The question for this entry: which of 10 crystals of space group Pmmm has a mean nearest-neighbour distance of 2.7056 Å, within 0.0200 Å? We calculate the mean nearest-neighbour distance with PBEsol in GPAW, one candidate at a time. The candidates and their known mean atomic mass are listed in the table below.

```
candidate	mean atomic mass (u)
Hf2SiGeTe8	123.2
Zr2TiNbN4	47.4
NiPtMo2	111.4
SiGeSn2O8	38.8
Hf2SiGe	114.4
HfTa3C4	96.2
Al4Co2NiIr	59.6
TaNbV2Si4	61.0
Ti2ZnSi	47.3
HfTaV2Si4	71.7
```

To pick candidates we lean on earlier results for crystals of space group Pmmm: those with a higher mean atomic mass mostly have a larger mean nearest-neighbour distance.

1. Our first calculation is for Al4Co2NiIr: 2.4730 Å.
2. That is too low, so next we take a crystal with a higher mean atomic mass: HfTa3C4, whose mean atomic mass is 96.2 u. It gives 2.2272 Å.
3. This goes against our rule of thumb: HfTa3C4 took us away from the target. So the mean atomic mass is only a rough guide, and the search goes on. Since we fell short, we look for a higher mean atomic mass. Hf2SiGeTe8, at 123.2 u, gives 2.7671 Å.
4. Fitting a straight line to the last two results gives an estimated mean atomic mass of 120.1 u. Hf2SiGe, at 114.4 u, is the best match left. It yields 2.7133 Å.

This is close enough to the target of 2.7056 Å, and the search ends with this crystal after four runs.